At which biaxial strain in the (001) plane does CoGe (C2/m) reach a density of 8.17 g/cm³, within 0.01 g/cm³? We answer that by running PET-MAD-S 1.6 calculations in UPET. Keep in mind that the choices are 0, +0.8, +1.6 and +2.4 %. We can't do a run at any other setting.

The first run, at 0 %, gives 8.45 g/cm³. We know that stretching a crystal usually lowers its density. With the current value too high, the sensible next step is +1.6 %, and that gives 8.25 g/cm³.

From a straight line through the last two runs, the target should be around +2.24 %. We run at +2.4 %, the nearest available setting, and get 8.16 g/cm³. This result meets the target within the tolerance, and with three runs made, we're finished.